Which of these 12 crystals that contain aluminium has a cohesive energy of 6.321 eV/atom, within 0.090 eV/atom? The cohesive energy is calculated with AFQMC in the unnamed code with VASP 6.6.1, one candidate at a time. The structures used here come from an earlier relaxation with r2SCAN.

To guide the choice, the mean atomic mass is known for all candidates:

| candidate | structure | mean atomic mass (u) |
|---|---|---|
| Al3InN4 | P-43m | 31 |
| AlSb | wurtzite | 74 |
| AlCuS2 | R-3m | 39 |
| AlAgO2 | P3m1 | 42 |
| AlP | P4_2/mnm | 29 |
| Al2O3 | Cmc2_1 | 20 |
| AlCuO2 | R-3m | 31 |
| AlN | zinc blende | 20 |
| Be2AlCuS4 | I-42m | 30 |
| AlInAsP | P3m1 | 62 |
| GaAlN2 | Pmc2_1 | 31 |
| ZnAlPSe | R3m | 51 |

For crystals that contain aluminium, earlier results point to a simple pattern: the mean atomic mass and the cohesive energy tend to move in opposite directions. A higher mean atomic mass mostly means a lower cohesive energy, and the choice follows from that. The first crystal calculated is Al3InN4. Its cohesive energy is 5.256 eV/atom. That is below the target. Next comes Al2O3, with a lower mean atomic mass of 20 u, and it gives 6.350 eV/atom. This is the crystal that was being looked for, so the search ends here.